To find out which biaxial strain in the (111) plane gives MgO (rock salt) a density of 3.47 g/cm³, within 0.01 g/cm³, we carry out a series of PBEsol calculations in VASP. Calculations are available only at the following settings: -1, 0, +1 and +2 %.

A first calculation at −1 % yields 3.65 g/cm³. The value so far is too high. Since stretching a crystal usually lowers its density, the next setting to try is +1 %, which gives 3.53 g/cm³.

The last two runs, joined by a straight line, suggest about +2.0 %. We therefore try +2 %, the nearest available setting, which gives 3.47 g/cm³. The result lies within the tolerance of the target value, so no further runs are needed.